For TiTaC2 (R-3m), the question is what strain along [0001] under uniaxial stress gives a mean nearest-neighbour distance of 2.1851 Å, within 0.0006 Å. Runs at different settings were calculated in VASP with PBEsol. It should be kept in mind that runs are possible only at -1, 0, +1 and +2 %.

At 0 %, the first calculation gives 2.1807 Å.

At this stage the value is too low. Since stretching a crystal usually moves its atoms apart, the search moved to +1 %, and the calculation there gave 2.1848 Å.

This result is close enough to the target of 2.1851 Å, and the search stops after two runs.